# Finding a target transverse speed of sound among crystals of the CsCl type that contain lithium

Here is how I searched the 8 crystals of the CsCl type that contain lithium for one with a transverse speed of sound of 1.46 km/s, to within 0.03 km/s. Each transverse speed of sound was calculated separately with PET-OMAD-S in UPET. For every candidate the mean atomic mass was already available, as the table below shows.

| candidate | mean atomic mass (u) |
|---|---|
| LiAg | 57 |
| LiMg | 16 |
| LiPb | 107 |
| LiTl | 106 |
| LiPd | 57 |
| BaLi | 72 |
| SrLi | 47 |
| LiHg | 104 |

Since earlier results for crystals of the CsCl type that contain lithium show that a higher mean atomic mass mostly comes with a lower transverse speed of sound, I let this guide the choice.

1. My first choice was LiPb, and its transverse speed of sound turned out to be 1.26 km/s.
2. The value fell short, so I went on to LiHg, whose mean atomic mass of 104 u is lower. It came out at 1.29 km/s.
3. Since the result was below the target, I moved to BaLi, with a lower mean atomic mass of 72 u, and got 1.46 km/s.

That makes this crystal the one being looked for, and the search stops here.